Among 9 films that contain indium, I searched for the one whose band gap is 1.68 eV, with a tolerance of 0.07 eV. I calculated the band gap for each candidate in turn using PBEsol in the unnamed code. The table below lists the mean nearest-neighbour distance of each candidate, taken from earlier calculations.

| candidate | crystal structure | film | mean nearest-neighbour distance (Å) |
|---|---|---|---|
| Ga4InP5(11-20) | R3m | 5.9 Å | 2.36 |
| Ba5In6Pb9(0001) | – | 14 Å, In at the surface | 3.36 |
| AlInSbAs(11-20) | P3m1 | 17.3 Å | 2.55 |
| Li2InSbSe4(100) | I-4m2 | 11.1 Å | 2.66 |
| La2ScInO6(010) | P2_1/c | 11.3 Å | 2.14 |
| In20Sb2As3P15(11-20) | – | 10 Å, Sb at the surface | 2.54 |
| In20As3P15N2(11-20) | – | 10 Å, N at the surface | 2.46 |
| In4AsP3(11-20) | R3m | 4.2 Å | 2.50 |
| Ga2In2AsN3(11-20) | R3m | 3.5 Å | 1.97 |

Earlier results for films that contain indium show that those with a larger mean nearest-neighbour distance mostly have a smaller band gap. I used this to guide my choice. I began the search with Ga4InP5(11-20) and obtained 0.38 eV. To bring the result up, I went to Ga2In2AsN3(11-20), which has a smaller mean nearest-neighbour distance (1.97 Å). Its result was 1.66 eV. That meets the target of 1.68 eV within the tolerance, so this is the crystal I wanted, found after two runs.